**Step by step: reaching a chosen mean nearest-neighbour distance in Cr6Cu2CN (Fm-3m) by changing the biaxial strain in the (111) plane**

At which biaxial strain in the (111) plane does the mean nearest-neighbour distance of Cr6Cu2CN (Fm-3m) reach 2.043 Å, within 0.001 Å? We answer this with calculations using r2SCAN in the unnamed plane-wave code. Runs are available at 0, +1.2, +2.4 and +3.6 % and at no other settings.

To begin, we try 0 %. The result is 2.039 Å. The value so far is too low. We know that stretching a crystal usually moves its atoms apart, so the next setting to try is +2.4 %. It gives 2.043 Å. We are now close enough to the target of 2.043 Å, and the search is complete after two runs.